Using GPAW with HSE06@PBE, we calculate the electron affinity of 15 sheets that contain sulfur one at a time, until one reaches 4.773 eV within 0.060 eV. We take the crystal structures as relaxed earlier with r2SCAN+D3(BJ).

For reference, we list the band gap of each candidate. These values come from earlier calculations.

```
candidate	form	band gap (eV)
InS	single layer	2.6
W2MoSe2S4	single layer	2.2
ZrHfSe3S	2 layers	1.3
Hf2SnS6	2 layers	1.9
ZrS2	3 layers	2.1
PtSnS4	2 layers	1.8
Sb2S3	3 layers	1.9
Nb2SeS3Br4	2 layers	2.2
NbS2Br2	2 layers	2.5
SiS2	3 layers	2.7
HfPt2S6	2 layers	2.2
As2S3	2 layers	3.0
PtSn2S6	single layer	2.3
WS2	2 layers	1.9
Sn4TeSe4S3	2 layers	1.2
```

The choice is guided by what earlier results show for sheets that contain sulfur. Within this group, a larger band gap mostly comes with a smaller electron affinity.

The first candidate is W2MoSe2S4, and its electron affinity comes out as 3.526 eV. We are below the target, and a crystal with a smaller band gap comes next: ZrHfSe3S, at 1.3 eV. Its result is 4.797 eV. The result lies within the tolerance, which makes this the crystal sought. No further candidates need to be checked.